### Finding the strain along [100] under uniaxial stress that gives ScIn2Cu3O6 (C2/m) the wanted mean nearest-neighbour distance

I want to know at what strain along [100] under uniaxial stress the mean nearest-neighbour distance of ScIn2Cu3O6 (C2/m) comes to 1.931 Å, within 0.001 Å, and I determine this from MACE-MPA-0 calculations run in MACE 0.3.16. I can run the calculation at -2.25, -1.5, -0.75 and 0 % and at no other setting.

My first setting was 0 %, which gives 1.935 Å. The value so far is too high. Since stretching a crystal usually moves its atoms apart, I moved to −1.5 %, which gave 1.927 Å. From the last two runs, a linear estimate points to about −0.75 %, so I chose −0.75 % as the nearest available setting. It gives 1.931 Å. That meets the target within tolerance. I ended the search after three runs.